Screen of crystals that contain indium by volume per atom

Among 12 crystals that contain indium, one with a volume per atom within 0.7 Å³ of 12.0 Å³ is sought. Calculations with r2SCAN+D3(BJ) in VASP 6.6.1 are run for one candidate at a time. Already available for all candidates is the mean atomic mass, given in this table.

```
candidate,structure,mean atomic mass (u)
InBi2,P6/mmm,177.6
InB3PN3,Pmm2,27.5
InAuSb2,P3m1,138.8
InBAsN,P-6m2,53.6
InAlN2,R3m,42.5
ScInTe3,P3m1,108.5
GaInTe2,P4/mmm,109.9
InBPN,P-6m2,42.7
Al2InAsP4,P3m1,46.0
InSbTe2S,R3m,104.8
AlGa2In5Te3Se5,Pm,94.9
In2SbAs,P-4m2,106.6
```

The choice of candidates follows a pattern seen in earlier results for crystals that contain indium: a higher mean atomic mass mostly comes with a larger volume per atom. First in line is GaInTe2, with a volume per atom of 27.4 Å³. The result exceeds the target. Moving to a lower mean atomic mass, the next candidate is InAlN2 (42.5 u), which gives 12.8 Å³. That is too high, so a crystal with a lower mean atomic mass comes next: InB3PN3, with 27.5 u. It gives 12.4 Å³. This is the crystal that was looked for, so the search ends here.